Among 15 crystals that contain copper, which one comes to a maximum zone-centre phonon frequency without LO shift of 282.19 cm⁻¹, within 20.00 cm⁻¹? To find out, LDA calculations are run in VASP 6.6.1, one crystal at a time.

The table below collects the mean nearest-neighbour distance for every candidate, as found in earlier calculations.

```
candidate    structure  mean nearest-neighbour distance (Å)
Be2CuAs2         P-3m1                               2.2730
ScInCu2O4        P-3m1                               1.8799
ScGaCu2O4        P-3m1                               1.8634
CuH           wurtzite                               1.6934
NbCu         CsCl type                               2.6615
BaCuSeF         P4/nmm                               2.5223
AlCuIr2         P4/mmm                               2.5547
AlCuSeS            R3m                               2.2523
ZrCu         CsCl type                               2.7684
Mg2CdCu        Heusler                               2.8010
CuBSe2            P3m1                               2.0973
CuI        zinc blende                               2.5431
CuIr           WC type                               2.6108
Al2CuRu         P4/mmm                               2.5440
Li2CuBi        Heusler                               2.7305
```

For crystals that contain copper, earlier results suggest that mean nearest-neighbour distance and maximum zone-centre phonon frequency without LO shift move in opposite directions: a larger mean nearest-neighbour distance usually means a lower maximum zone-centre phonon frequency without LO shift. This is how the candidates are chosen.

First calculated: CuH, giving 1234.58 cm⁻¹. Too high, so a larger mean nearest-neighbour distance is wanted next. ZrCu, with 2.7684 Å, gives 162.60 cm⁻¹. A linear estimate through the last two points gives a mean nearest-neighbour distance of about 2.6485 Å. The remaining crystal closest to that is NbCu, at 2.6615 Å. It comes out at 165.21 cm⁻¹. That is below the target, so the next candidate has a smaller mean nearest-neighbour distance: BaCuSeF, at 2.5223 Å. It gives 286.14 cm⁻¹. That matches the target 282.19 cm⁻¹ within the tolerance, and the search ends after four runs.